The question is at which pressure the lattice parameter b of Ge6TeSe5 (C2/m) reaches 3.901 Å, within 0.008 Å. I answered it with PET-OMat-S calculations in UPET 0.3.1. Runs are possible only at 0, 2, 4 and 8 GPa.

At 0 GPa, the first run gives 4.063 Å. The value so far is too high. Since pressure usually shortens the lattice parameters, the next run was 4 GPa, which gave 3.959 Å. A linear estimate through the last two runs gives about 6.2 GPa. 8 GPa is the nearest setting there, with 3.896 Å. This lies within the tolerance of the target, which ends the search.